The aim is to locate the share of P replaced by N for which the Debye temperature of GaP (zinc blende) comes to 431.4 K within 7.0 K, using PBEsol in VASP 6.6.1. We can run the calculation at 0, 25, 50, 75 and 100 % and at no other setting.

The search begins at 75 %, which gives 539.2 K. The result lies above the target, and a second run at 100 % is needed to see which way the value moves. It comes out at 613.9 K. A straight line through the last two runs reaches the target at about 39 %. The nearest available setting is 50 %, which gives 486.7 K.

Following a linear estimate based on the last two runs, the target lies near 28 %. The nearest available choice, 25 %, gives 453.5 K. Drawing a straight line through the two most recent points puts the target near 8 %, so the next run is at 0 %, the closest setting available, and it yields 435.6 K. The run at 0 % gives 435.6 K, which satisfies the target, and the search ends after five runs.